Using GPAW with PBE, we determined which pressure brings the volume per atom of Cs2Ge2Br3Cl3 (P-4m2) to 31.81 Å³, allowing a deviation of 0.10 Å³. Runs are available at 0, 0.5, 1, 1.5 and 2 GPa and at no other settings.

We began at 0 GPa, which yields 33.01 Å³. The current value is too high. As pressure lowers the volume per atom, the appropriate next setting is 1 GPa, and this yields 31.82 Å³. This meets the target of 31.81 Å³: at 1 GPa, the value is 31.82 Å³. In total, two runs were required.